# Target density of states near the Fermi level among crystals that contain selenium

The task is to find, among 11 crystals that contain selenium, a crystal with a density of states near the Fermi level of 0.16 states/eV per atom, within 0.02 states/eV per atom. Candidates are calculated one at a time with PBE in PySCF. All structures were relaxed with PBEsol before these calculations.

Known values of mean atomic mass for all candidates are given below.

```
candidate	structure	mean atomic mass (u)
Hg2TeSe	P4/mmm	152
Cd2TeSe	P4/mmm	108
Mn4Te3Se	P-6m2	85
ZnPd5Se	P4/mmm	97
CdPd5Se	P4/mmm	103
CdPbSe2	P4/mmm	119
FeNiSe2	P-3m1	68
CaPd5Se	P4/mmm	93
AuSe	C2/m	138
Cu4Te3Se	P-6m2	89
CuSbSe2	P3m1	86
```

Earlier results for crystals that contain selenium show that a higher mean atomic mass mostly comes with a lower density of states near the Fermi level. This trend guides the choice of candidates.

The search starts with CuSbSe2, which gives 0.49 states/eV per atom. Since the value exceeds the target, a crystal with a higher mean atomic mass is chosen next. This is Cd2TeSe, at 108 u, which gives 0.31 states/eV per atom. A linear estimate based on the last two results points to a mean atomic mass of about 126 u, and CdPbSe2, the nearest remaining candidate at 119 u, yields 0.15 states/eV per atom. This lies inside the tolerance, which identifies this crystal as the one sought.